The aim here is to find the biaxial strain in the (100) plane at which CsP2H5O8 (P-1) attains a mean nearest-neighbour distance of 1.338 Å, to within 0.001 Å. The answer comes from calculations with PET-OMat-S+D3(BJ), run in UPET. Within this study, a crystal can be computed at -1.5, 0, +1.5 and +3 % only.

The first run, at 0 %, gives 1.332 Å.

It is well established that stretching a crystal usually moves its atoms apart. As the current result was too low, the setting +3 % was the sensible next choice, and it returned 1.338 Å. That is close enough to the target of 1.338 Å, so the search stops after two runs.